The question here is which of the 13 crystals of three elements comes to a minimum direct gap of 1.2 eV, to within 0.1 eV. Calculations are done one candidate at a time, with LDA in GPAW.

Previous calculations supply the formation energy of each candidate, shown in the table that follows.

| candidate | structure | formation energy (eV/atom) |
|---|---|---|
| HfSiC2 | Pm | -0.152 |
| ZrGeO4 | Cmmm | -2.839 |
| In2SeS | P-6m2 | -0.540 |
| Ba4ICl7 | Pm | -2.727 |
| Al4AsP3 | Amm2 | -0.570 |
| Hf3TiO8 | Immm | -3.696 |
| SrSnO3 | cubic perovskite | -2.572 |
| NaTlF4 | R-3m | -2.356 |
| Zn3HgS4 | P-4m2 | -0.742 |
| TaCu3S4 | P-43m | -0.698 |
| ZnSnN2 | R-3m | -0.001 |
| Al5GaN6 | P3m1 | -1.525 |
| Si3GeO8 | Pmmm | -2.781 |

Earlier results for crystals of three elements show that those with a higher formation energy mostly have a smaller minimum direct gap, and this guided the choice of candidates.

Starting with NaTlF4, the calculated minimum direct gap is 3.2 eV. With the result too high, the next choice is In2SeS, which has a higher formation energy (-0.540 eV/atom). The calculation gives 0.5 eV. On a linear estimate the target corresponds to a formation energy of about -1.011 eV/atom. Among those left, Zn3HgS4 lies closest with -0.742 eV/atom. Its result is 1.1 eV. This crystal is therefore the one sought, and the search ends here.